### Search among films with (11-20) faces for a crystal with a given electron affinity

The aim is to find, among 15 films with (11-20) faces, a crystal whose electron affinity is within 0.10 eV of 4.00 eV. Each candidate is calculated in turn with PBE in CP2K 2026.2. Before the calculations, each structure was relaxed with r2SCAN. From earlier calculations, the candidates have the following band gaps.

| candidate | crystal structure | film | band gap (eV) |
|---|---|---|---|
| LuGaO3(11-20) | R3c | 10.8 Å | 2.79 |
| MgSiN2(11-20) | R-3m | 8.5 Å | 2.50 |
| CsLiS(11-20) | P6_3/mmc | 8.5 Å | 2.07 |
| GaInSb2(11-20) | R3m | 4.5 Å | 1.06 |
| Ge2SnTe2Se(11-20) | P3m1 | 4.2 Å | 0.90 |
| Ga4SbAsP2(11-20) | R3m | 10.2 Å | 0.67 |
| Al2O3(11-20) | R3m | 10.6 Å | 3.45 |
| Cd2HgTeS2(11-20) | P3m1 | 8.6 Å | 1.27 |
| Y2ScAlO6(11-20) | P-6m2 | 5.3 Å | 2.95 |
| Hg5Te2S3(11-20) | R3m | 8.8 Å | 1.04 |
| Al3SbAs2(11-20) | P3m1 | 10.3 Å | 0.66 |
| GaIn2Sb2As(11-20) | P3m1 | 4.4 Å | 1.21 |
| KSrCO3F(11-20) | P-6m2 | 5.2 Å | 3.46 |
| LuYO3(11-20) | P3m1 | 5.5 Å | 2.19 |
| LiNbO2(11-20) | P6_3/mmc | 7.2 Å | 0.41 |

Earlier results for films with (11-20) faces show that those with a larger band gap mostly have a smaller electron affinity, which guides the choice.

1. Y2ScAlO6(11-20) comes first and gives 1.84 eV.
2. A smaller band gap should raise the result, so Ga4SbAsP2(11-20) (0.67 eV) is calculated next, giving 4.09 eV.

It is thus the crystal sought, identified after two runs.